Search for Ba2TaInO6 (P4/mmm): at what biaxial strain in the (110) plane is the volume per atom equal to 13.95 Å³, within 0.01 Å³? Each run is a PBEsol calculation in the unnamed code. Runs are available only at -1.5, -1, -0.5 and 0 %.

First run: 0 %, giving 14.23 Å³.

The value so far is too high. Since stretching a crystal usually gives it more volume, the next setting is -0.5 %. It gives 14.14 Å³.

A straight line through the last two runs reaches the target at about -1.56 %. The nearest setting available is -1.5 %. It gives 13.95 Å³.

This is within the tolerance. The search ends.

For reference, the table repeats all runs in the order they were carried out.

| strain (%) | volume per atom (Å³) |
|---|---|
| 0 | 14.23 |
| -0.5 | 14.14 |
| -1.5 | 13.95 |